A crystal with a set Young's modulus, chosen from crystals that contain arsenic

Among 10 crystals that contain arsenic, the aim is to find a crystal with a Young's modulus of 64.3 GPa, within 3.0 GPa. The calculations use LDA in CP2K 2026.2 and treat one candidate at a time. Values of the formation energy for all candidates come from earlier calculations and are shown here.

\begin{tabular}{lrr}
\hline
candidate & structure & formation energy (eV/atom) \\
\hline
Al2BAs2P & I-4m2 & -0.23 \\
Ga3SbAs2 & P3m1 & -0.24 \\
ZnGa2SiAs4 & I-42m & -0.25 \\
Ga4SbAs3 & P-43m & -0.26 \\
ZnPbAsP & P3m1 & 0.00 \\
Cd2AsP3 & C2 & -0.06 \\
Cd2As3P & C2 & -0.03 \\
Al4AsP3 & Amm2 & -0.60 \\
B4SbAsP2 & Pmm2 & -0.07 \\
In3SbAs2 & I-4m2 & -0.16 \\
\hline
\end{tabular}

Since earlier results for crystals that contain arsenic show that those with a higher formation energy mostly have a lower Young's modulus, the formation energy of each candidate offered a guide to where its Young's modulus would lie.

The first result is that of Ga3SbAs2: 96.8 GPa. This is too high, so a crystal with a higher formation energy is next: In3SbAs2, whose formation energy is -0.16 eV/atom. It gives 66.2 GPa. The crystal therefore meets the condition, and no further candidates need to be checked.